This search goes through 10 crystals that contain oxygen to find one with a Young's modulus of 52 GPa within 6 GPa. The calculations use SevenNet-0 in SevenNet 0.13.0, one crystal at a time.

The table below gives the formation energy of the candidates, as obtained in earlier calculations.

| candidate | formation energy (eV/atom) |
|---|---|
| La2AlGaO6 (R-3) | -3.024 |
| Sr3TiRu2O9 (Cmmm) | -2.253 |
| Sr2SnPbO6 (P4mm) | -1.927 |
| BaSrHfTiO6 (F-43m) | -3.275 |
| CaGaAsO (P6_3mc) | -1.568 |
| Cd2SeSO8 (Pm) | -1.136 |
| SiGe2SnO8 (P1) | -1.872 |
| ZrHfS3O (Amm2) | -1.901 |
| TiInO3 (R3c) | -2.228 |
| Sr2Ca2Bi2O (Imm2) | -1.503 |

Among crystals that contain oxygen, a higher formation energy has mostly gone together with a lower Young's modulus in earlier results. The search uses this as a guide.

We start with Sr2SnPbO6, which gives 136 GPa. The result lies above the target. We therefore move to a higher formation energy and calculate Cd2SeSO8 (-1.136 eV/atom), which yields 54 GPa. This is within the tolerance: Cd2SeSO8 has a value of 54 GPa.